**A step-by-step search among crystals that contain cadmium for a target minimum direct gap**

In this example we search among 13 crystals that contain cadmium. The goal is a minimum direct gap of 1.8 eV, within 0.1 eV. We run PBE calculations in GPAW 26.7.0, one candidate after another. All structures had been relaxed in advance. That relaxation used PBEsol, a different method.

The table below lists the mean atomic mass of every candidate. These values are already known.

| candidate | structure | mean atomic mass (u) |
|---|---|---|
| Cd3HgSe4 | Pm | 106.71 |
| BaCd2P2 | P-3m1 | 84.82 |
| CdZnS2 | R3m | 60.48 |
| Cd3SeS2 | P31m | 80.05 |
| MgCdO2 | P4/mmm | 42.18 |
| Cd4HgTe5 | Imm2 | 128.82 |
| MgZn4CdO6 | P3m1 | 41.19 |
| CdPbS2O6 | Pm | 47.97 |
| Zn3CdS4 | Pm | 54.60 |
| MgCd5Se3S3 | Pm | 76.62 |
| Cd6TeSe2S3 | Cm | 88.02 |
| ZnCd2Se3 | Imm2 | 87.85 |
| Rb2CdPbCl6 | P4/mmm | 70.32 |

Earlier work on crystals that contain cadmium gives us a hint. If the mean atomic mass is higher, the minimum direct gap is mostly smaller. We follow this hint when choosing. The first candidate is Cd3HgSe4. Its minimum direct gap comes out as 0.2 eV. The result is below what we want. We turn to CdZnS2, which has a lower mean atomic mass of 60.48 u. Its calculation gives 1.4 eV. A linear estimate from the last two results places the target near a mean atomic mass of 45.07 u. The closest remaining candidate is MgCdO2, at 42.18 u, giving 2.1 eV. By a straight line through the last two points, the target lies near 50.02 u in mean atomic mass. CdPbS2O6 (47.97 u) is nearest and gives 3.2 eV. Here the rule of thumb fails. CdPbS2O6 moved us away from the target. The mean atomic mass does not explain everything. We continue. Since the value exceeds the target, we pick Zn3CdS4, with a higher mean atomic mass of 54.60 u. Its result is 1.8 eV. Here we have found the crystal we were looking for. No more candidates need checking.